Choosing the biaxial strain in the (001) plane that gives Y2Zr2O7 (Fd-3m) a target volume per atom

The aim is to find the biaxial strain in the (001) plane at which the volume per atom of Y2Zr2O7 (Fd-3m) reaches 12.677 Å³ within 0.030 Å³. Each run uses PBEsol in the unnamed code. Only the settings -2.4, -1.6, -0.8 and 0 % are available for calculation.

At 0 %, the first run yields 12.895 Å³. The search has so far given a value that is too high. We used the fact that stretching a crystal usually gives it more volume to choose the next setting. That setting is -1.6 %. The result is 12.624 Å³. The target is bracketed by the runs at -1.6 % and 0 %. The run at -0.8 % yields 12.759 Å³. Between -1.6 % and -0.8 % there is no further setting to try. The results for these two settings enclose the target of 12.677 Å³. Neither is close enough to it. The best available choice is -1.6 %, which gives 12.624 Å³. A linear estimate puts the target at about -1.29 %.

The table below lists all runs described above in the order in which they were made.

```
strain (%)  volume per atom (Å³)
0                         12.895
-1.6                      12.624
-0.8                      12.759
```